## Effective hole mass of crystals of three elements: search for a set value

Of 12 crystals of three elements, one with an effective hole mass of 0.69 mₑ, within 0.07 mₑ, is sought. Each candidate is calculated in turn with PBEsol in VASP. The band gap of each candidate is known from earlier calculations:

| candidate | band gap (eV) |
|---|---|
| Si6Ge7Sn (R3) | 0.525 |
| Rb5PI2 (P4/mmm) | 0.533 |
| Na2Ta4O11 (R-3c) | 3.505 |
| TaInO4 (P-4m2) | 2.678 |
| Al3In5N8 (C2/m) | 1.163 |
| KCuTe (P4/nmm) | 0.707 |
| Li2PtCl6 (Fm-3m) | 1.488 |
| CsSnAs (P6_3mc) | 0.377 |
| Mg6ZnSe7 (R-3m) | 0.990 |
| YGa7P8 (P3m1) | 0.842 |
| ZrPtGe (half-Heusler) | 1.245 |
| Na3LiTe2 (Pn-3m) | 2.181 |

The choice is guided by earlier results for crystals of three elements, in which those with a larger band gap mostly also have a larger effective hole mass.

Run 1, CsSnAs: 0.25 mₑ. The result falls short of the target. Next: Mg6ZnSe7, whose band gap is larger (0.990 eV). Result: 0.65 mₑ. The target is 0.69 mₑ, and this crystal meets it. Total: two runs.